Sought is the pressure at which YNbO4 (P-4m2) has a minimum direct gap of 4.156 eV (within 0.004 eV). Calculations with HSE06@PBE in GPAW 26.7.0 are used for this. Prior to these calculations, the structures were relaxed with PBEsol. Runs can be performed at the following settings only: 0, 3, 6 and 12 GPa.

First, 0 GPa is tried. This gives 4.130 eV.

Too low a value was returned by the first run, made at an extreme setting. This left settings on a single side, of which 3 GPa was taken next. It gave 4.157 eV. Since the tolerance is satisfied, the search stops at this point, after two runs.